Selecting from crystals that contain oxygen by maximum atomic spin moment

We search 14 crystals that contain oxygen for one with a maximum atomic spin moment of 1.48 μB (to within 0.10 μB), calculating candidates one by one with PBE in CP2K. All structures had been relaxed with PBEsol before these calculations.

Earlier calculations give the density of states near the Fermi level of each candidate, listed below.

```
candidate,structure,DOS within 0.2 eV of the Fermi level (states/eV per atom)
NbMn2RuO6,R3,0.357
Sr2MgOsO6,Fm-3m,0.351
AlRuBi2O6,C2/m,0.414
SrFeTeO,Cmcm,0.467
Ba2RuSnO6,Fm-3m,0.454
BaSrMn2O5,Pmmm,0.137
Ir2Pb2O5,P4/mmm,0.603
TiNbO4,I-4m2,0.544
RuPbTeO3,Amm2,0.481
SrRuO3,P4/mbm,1.113
LaMnO3,cubic perovskite,0.214
SrFe2SnO6,Fm-3m,0.316
Al2RuBiO6,R3,0.420
La2InRuO6,I4/m,0.547
```

Since earlier results for crystals that contain oxygen mostly pair a higher density of states near the Fermi level with a smaller maximum atomic spin moment, we choose candidates accordingly.

Starting with SrFe2SnO6, we obtain a maximum atomic spin moment of 2.85 μB. To bring the value down, the search moves to a higher density of states near the Fermi level and takes TiNbO4 (0.544 states/eV per atom), which gives 0.54 μB. Fitting a straight line to the last two results gives a density of states near the Fermi level near 0.451 states/eV per atom. Running Ba2RuSnO6, at 0.454 states/eV per atom, yields 1.52 μB. This is the crystal we were after, which completes the search.